We search 11 crystals that contain fluorine for a band gap of 3.39 eV, within 0.20 eV. Each candidate is calculated in turn with PBE+D3(BJ) in Quantum ESPRESSO. The table below gives the known mean atomic mass for each candidate.

```
candidate               mean atomic mass (u)
K2Pb3C3O9F2 (P6_3/mmc)                    48
TeF4 (P2_12_12_1)                         41
CuSbBr2F2 (Pmn2_1)                        64
Br2Cl3F3 (Cm)                             40
CaBiS2F (P4/nmm)                          66
AgBiNF (P3m1)                             87
SF4 (P2_12_12_1)                          22
Au4PF (P-43m)                            140
LiSbBr2F2 (P4mm)                          54
InAgCl2F2 (P4mm)                          55
Ca3CdF8 (Pm-3m)                           32
```

Among crystals that contain fluorine, earlier results link a higher mean atomic mass to a smaller band gap in most cases. We use this to choose.

1. First candidate: Au4PF. Result: 0.40 eV.
2. Too low. Next is AgBiNF, whose mean atomic mass is lower at 87 u. The result is 0.00 eV.
3. This goes against the rule of thumb: AgBiNF moved the value away from the target. So the mean atomic mass alone does not decide it. We continue. To bring the value up, a crystal with a lower mean atomic mass is chosen. This is Ca3CdF8 (32 u), which gives 5.02 eV.
4. The linear estimate for the mean atomic mass is about 50 u. K2Pb3C3O9F2 comes closest among the remaining candidates, at 48 u. Result: 3.42 eV.

This crystal matches the target. No further candidates are needed.